## Searching films that contain vanadium for a crystal of given density of states near the Fermi level

I looked for a crystal among 9 films that contain vanadium whose density of states near the Fermi level is 1.42 states/eV per atom to within 0.03 states/eV per atom, computing one at a time with PBEsol in Quantum ESPRESSO 7.5.

Previous calculations provide the mean nearest-neighbour distance for each candidate, listed below.

```
candidate      crystal structure                    film  mean nearest-neighbour distance (Å)
V2AsC(11-20)            P6_3/mmc                   6.1 Å                               2.1012
V2Cr3Mo5(010)                  –  11 Å, V at the surface                               2.5474
VPt3(100)                 I4/mmm                   7.7 Å                               2.6004
VSiC2(11-20)                P3m1                   4.7 Å                               1.8431
ScVB2(010)                P2_1/m                   4.6 Å                               1.9849
VPt2(010)                   Immm                   5.7 Å                               2.6375
VSe(10-10)             NiAs type                   6.3 Å                               2.3686
ScVSi2(010)               Pmc2_1                   5.0 Å                               2.4732
Ta2VN3(10-11)              P-62m                   7.2 Å                               1.9478
```

For films that contain vanadium, previous calculations show mean nearest-neighbour distance and density of states near the Fermi level mostly rising together: a larger mean nearest-neighbour distance, a higher density of states near the Fermi level. The choice follows from that. First candidate VPt3(100), result 1.13 states/eV per atom. As the value fell short of the target, VPt2(010), whose mean nearest-neighbour distance is larger at 2.6375 Å, was calculated next and gave 1.41 states/eV per atom. This crystal fits, so the search stops.